The surface energy of films with (10-10) faces and the search for a target value

Sought: a crystal among 15 films with (10-10) faces with a surface energy of 1.478 J/m², to within 0.100 J/m². Calculations use PET-OMat-S in UPET, one candidate after another. Earlier calculations give the mean nearest-neighbour distance of each candidate, as listed below.

| candidate | crystal structure | film | mean nearest-neighbour distance (Å) |
|---|---|---|---|
| TaW6(10-10) | R-3 | 3.4 Å | 2.55 |
| MgCo2(10-10) | P6_3/mmc | 12.3 Å | 2.48 |
| TaMoN2(10-10) | P-3m1 | 4.9 Å | 2.12 |
| PdPtSi(10-10) | P-62m | 5.6 Å | 2.41 |
| AlAs(10-10) | wurtzite | 6.9 Å | 2.42 |
| Ga5InAs3P3(10-10) | P31m | 18.1 Å | 2.42 |
| YSc2N3(10-10) | P-3m1 | 11.3 Å | 2.15 |
| Ni2Ge(10-10) | P6_3/mmc | 6.9 Å | 2.37 |
| Zr2AlN(10-10) | P6_3/mmc | 8.4 Å | 2.37 |
| CaGa2(10-10) | P6_3/mmc | 3.8 Å | 2.72 |
| V2C(10-10) | CdI2 type | 12.4 Å | 2.00 |
| VMoAs2(10-10) | P-3m1 | 5.7 Å | 2.54 |
| Mg2SnS3(10-10) | P-3m1 | 6.6 Å | 2.45 |
| HfTiC2(10-10) | R-3m | 5.5 Å | 2.05 |
| TaN(10-10) | P-62m | 12.0 Å | 2.09 |

The choice rests on earlier results for films with (10-10) faces, in which a larger mean nearest-neighbour distance mostly comes with a lower surface energy.

The search starts with AlAs(10-10), which gives 0.620 J/m². The result is too low. Next is YSc2N3(10-10), whose mean nearest-neighbour distance is smaller at 2.15 Å, and it gives 2.645 J/m². Since the value is too high, PdPtSi(10-10) follows, with its larger mean nearest-neighbour distance of 2.41 Å. The result is 1.521 J/m². Its result matches the target of 1.478 J/m² within the tolerance, and the search stops after three runs.